The workflow varies the strain along [0001] under uniaxial stress for SrCaO2 (R-3m). It stops when the calculated mean nearest-neighbour distance is within 0.001 Å of 2.491 Å. All runs use MACE-MPA-0 in MACE. Calculations are restricted to the settings -2.4, -1.2, 0, +1.2 and +2.4 %.

The first run is at +2.4 %. It gives 2.499 Å. The value so far is too high. Since stretching a crystal usually moves its atoms apart, the next setting is taken from the side this points to. That setting is 0 %. It gives 2.487 Å.

Fitting a straight line to the last two runs gives an estimate of +0.8 %. The run is made at +1.2 %, the nearest available setting. The result is 2.493 Å. The search ends without a match. The settings 0 % and +1.2 % are adjacent, and their results bracket the target of 2.491 Å. Neither is close enough. The nearest result is 2.493 Å, from +1.2 %. Interpolating linearly between them gives about +0.8 %.

The runs described above are listed below in chronological order.

```
strain (%),mean nearest-neighbour distance (Å)
2.4,2.499
0,2.487
1.2,2.493
```